# Lattice parameter a of Zn4TeSe2S (Pmm2) as a function of pressure

The question is at which pressure the lattice parameter a of Zn4TeSe2S (Pmm2) reaches 3.942 Å, within 0.003 Å. I answered it with LDA calculations in GPAW. At the moment the only settings I can compute are 0, 1, 2 and 4 GPa.

The first run, at 0 GPa, gives 3.959 Å. Right now the value is too high. Since pressure usually shortens the lattice parameters, I moved to 2 GPa. The value there is 3.925 Å. A linear estimate through the last two runs points to about 1.0 GPa. 1 GPa is the nearest setting available, and it gives 3.941 Å. This one is within the tolerance. The search is finished.